On the strain along [0001] under uniaxial stress at which SiO2 (P3_121) attains a set maximum zone-centre phonon frequency without LO shift

At which strain along [0001] under uniaxial stress does the maximum zone-centre phonon frequency without LO shift of SiO2 (P3_121) come to 1136.3 cm⁻¹, within 0.5 cm⁻¹? Calculations with PBEsol, run in VASP, are used to answer this. Runs can be performed at the following settings only: -2, -1, 0, +1 and +2 %.

The search begins at +1 %, which gives 1142.4 cm⁻¹.

The result exceeds the target. To learn the direction, a second run is made at −1 %. It gives 1138.3 cm⁻¹.

A straight line through the two latest results meets the target at about −2.0 %. The setting −2 % is taken as nearest and gives 1136.3 cm⁻¹.

This is within the tolerance of the target, and the search ends.

A summary of every run is given below, in the order of execution.

| strain (%) | max. phonon at Γ, no LO shift (cm⁻¹) |
|---|---|
| 1 | 1142.4 |
| −1 | 1138.3 |
| −2 | 1136.3 |